## Screening of films that contain magnesium for a target ionisation energy

I wanted to find out which of 13 films that contain magnesium had an ionisation energy of 5.48 eV, within 0.20 eV. The candidates were calculated one at a time with LDA in CP2K. For the geometry, structures that had previously been relaxed with PBE were used. Before the search, the band gap of each candidate was collected from earlier calculations:

```
candidate          crystal structure                     film  band gap (eV)
MgTiO3(001)                     C2/m                   17.8 Å            2.0
MgSn2O3(010)                  P2_1/m                    8.0 Å            1.4
MgZnSeS(11-20)                  P3m1                   10.1 Å            2.2
MgSiN2(11-20)                   P3m1                    4.7 Å            1.5
MgZnCdO3(11-20)                 P3m1                    9.4 Å            0.7
Mg2ZnO3(001)                    Immm                    9.1 Å            1.1
MgZnF4(100)                  P-42_1m                    9.5 Å            4.3
K2MgMnF6(110)                   C2/m                    6.2 Å            2.1
MgTe(10-10)                 wurtzite                    4.0 Å            2.7
MgZn2O3(010)                       –  15 Å, Zn at the surface            1.4
MgZn3SeS3(11-20)                 R3m                    3.9 Å            2.9
Mg3Zn4Cd2O9(010)                   –  15 Å, Cd at the surface            0.8
Mg6Te2SeS3(10-10)               P31m                   19.2 Å            2.0
```

Among films that contain magnesium, a larger band gap had mostly come with a higher ionisation energy in earlier results, so this trend was followed when picking candidates.

The first calculation was for MgZnF4(100), and the result was 9.36 eV. Because the result was too high, the search turned to a smaller band gap. MgSiN2(11-20), with a band gap of 1.5 eV, gave 5.51 eV. This crystal was therefore the one sought, found after two runs.